The aim is to find the strain along [0001] under uniaxial stress giving Zn4CdS5 (R3m) a band gap of 1.520 eV, accurate to 0.007 eV. Each run is a PBE+D3(BJ) calculation in Quantum ESPRESSO 7.5. Before these calculations, all structures had been relaxed using PBEsol. The set of possible runs is fixed: 0, +0.75, +1.5 and +2.25 %.

The first run, at +1.5 %, gives 1.571 eV. That is too high, and a single run does not show which way to go, so a second run is made at +2.25 %. It gives 1.519 eV. That is within the tolerance, and the search is complete. Between the runs, the value would be exactly 1.520 eV at about +2.236 %, by interpolation.